Which of 8 films that contain cadmium has an ionisation energy of 6.19 eV, within 0.06 eV? The ionisation energy is calculated for one candidate at a time, with HSE06@PBE in GPAW. Before these calculations, the geometries were relaxed with r2SCAN. Table of band gaps, one per candidate, from earlier calculations:

| candidate | crystal structure | film | band gap (eV) |
|---|---|---|---|
| Cd2TeSe(11-20) | P3m1 | 8.9 Å | 2.2 |
| ZnCd2SeS2(100) | I-4m2 | 6.1 Å | 2.4 |
| MgCd2Te2Se(11-20) | P3m1 | 8.9 Å | 2.4 |
| ZnCdTeSe(11-20) | R3m | 4.3 Å | 2.9 |
| Cd2HgSeS2(010) | Cm | 8.3 Å | 2.0 |
| CdF2(111) | fluorite | 6.2 Å | 5.3 |
| CdGeO3(11-20) | R-3c | 5.3 Å | 2.7 |
| MgCdSeS(11-20) | P3m1 | 4.2 Å | 3.7 |

Earlier results for films that contain cadmium show a trend. Those with a larger band gap mostly have a higher ionisation energy. This guides the choice of the next candidate. The first candidate is CdF2(111). Its ionisation energy comes out as 9.89 eV. Too high. So the next pick has a smaller band gap. Cd2TeSe(11-20), with 2.2 eV, gives 6.04 eV. The value is too low, so the search moves to a larger band gap. ZnCd2SeS2(100) has 2.4 eV, and its result is 6.23 eV. The target was 6.19 eV. This crystal meets it. No further candidates are needed.